We want to find the biaxial strain in the (001) plane at which TaVRu2 (P4/mmm) has a density of states near the Fermi level of 0.835 states/eV per atom, within 0.006 states/eV per atom. The runs are done with PBEsol, using VASP 6.6.1. We should keep in mind that runs can only be made at the following settings: -2.25, -1.5, -0.75 and 0 %.

The first calculation is done at 0 %. It gives 0.960 states/eV per atom. With the first run at one end of the range and its value too high, there is only one direction left to search. -1.5 % comes next and yields 0.868 states/eV per atom.

A linear estimate from the last two runs puts the target at roughly -2.04 %. The nearest setting is -2.25 %, which gives 0.835 states/eV per atom. The result is close enough to the target of 0.835 states/eV per atom, and no further runs are needed.